## Tuning the band gap of KLaTi2O6 (I-42m) by biaxial strain in the (001) plane

For KLaTi2O6 (I-42m), the biaxial strain in the (001) plane is sought at which the band gap equals 1.865 eV to within 0.008 eV. The runs are done with PBE in VASP. The available settings are limited to -0.8, 0, +0.8 and +1.6 %.

The first run, at 0 %, gives 1.915 eV. The value is above the target. To find the direction, a second run is made at +0.8 %, giving 1.860 eV. The target is reached at +0.8 %, with 1.860 eV. In total, two runs were needed. Interpolating between the runs places exactly 1.865 eV at about +0.727 %.